We search for the biaxial strain in the (100) plane at which the volume per atom of Ge2N2O (Cmc2_1) reaches 13.7 Å³ within 0.1 Å³, using PBEsol calculations in GPAW 26.7.0. The available settings are limited to -3.6, -2.4, -1.2 and 0 %.

A first run at 0 % gives a value of 14.0 Å³. So far the result is too high. From physics, stretching a crystal usually gives it more volume. This points to -1.2 %, and the run gives 13.7 Å³. This satisfies the tolerance, and the search concludes.